**Search over shear strain between [100] and [001] for a chosen mean nearest-neighbour distance in GaIn2Sb2P (Imm2)**

Runs with PBE in VASP 6.6.1 are used to locate the shear strain between [100] and [001] at which the mean nearest-neighbour distance of GaIn2Sb2P (Imm2) equals 2.595 Å, within 0.001 Å. Only the following settings are open for runs: 0, +1.8, +3.6 and +5.4 %.

Starting at +3.6 %, the result is 2.589 Å. The value is below the target, and the direction is not yet known. Second run at +5.4 % gives 2.585 Å. Direction reversed: run at 0 %, giving 2.600 Å. A linear estimate gives about +1.8 %. Run at +1.8 %, nearest possible: 2.595 Å. The target was 2.595 Å, and this result is within tolerance. Done.

All runs described above are listed below in the order they were made.

| strain (%) | mean nearest-neighbour distance (Å) |
|---|---|
| 3.6 | 2.589 |
| 5.4 | 2.585 |
| 0 | 2.600 |
| 1.8 | 2.595 |